At which biaxial strain in the (11-20) plane does the minimum direct gap of Ge3TeSeS (P3m1) reach 0.87 eV, within 0.01 eV? Calculations with HSE06@PBE in GPAW answer this. The geometries used here were relaxed with PBE first. The settings available for runs are -2.25, -1.5, -0.75 and 0 %, and no others.

The first run, at −1.5 %, gives 0.82 eV. The value is below the target. The direction is not yet known, so a second run follows at 0 %. It gives 0.93 eV.

Drawing a straight line through the last two results gives about −0.82 %. The nearest setting we can use is −0.75 %. There the value is 0.87 eV. This result meets the target. The search stops after three runs.